The aim is to find the strain along [0001] under uniaxial stress at which the minimum direct gap of B6O (R-3m) equals 2.137 eV to within 0.004 eV. I use r2SCAN calculations carried out with VASP. Calculations were feasible at -4.5, -3, -1.5 and 0 % and at no other setting.

My first run, at 0 %, gives 2.100 eV.

My first result, obtained at one limit of the settings, was below the target. With only one direction left to explore, I ran −3 % next and obtained 2.162 eV.

The last two runs, joined by a straight line, put the target at roughly −1.8 %. At −1.5 %, the nearest available setting, I find 2.135 eV.

This matches the target of 2.137 eV within the tolerance, so I stopped the search after three runs.